### Tuning the lattice parameter a of ZrN (rock salt) by share of Zr replaced by Li

Calculations with PET-OMAD-S in UPET are used to determine the share of Zr replaced by Li at which ZrN (rock salt) has a lattice parameter a of 4.543 Å, within 0.001 Å. Runs can be carried out at 0, 3.7, 6.25 and 12.5 %, and at no other settings.

The search begins at 6.25 %, where the result is 4.536 Å. With the result below the target and no direction yet known, a second run at 0 % is needed. It gives 4.550 Å.

From a straight line through the latest two points, the target is expected at about 3.1 %. The next run therefore uses 3.7 %, the closest available setting, and yields 4.543 Å. With this value inside the tolerance, no further runs are needed.

A complete record of the runs, in the order they were made, is given below.

| share replaced (%) | a (Å) |
|---|---|
| 6.25 | 4.536 |
| 0 | 4.550 |
| 3.7 | 4.543 |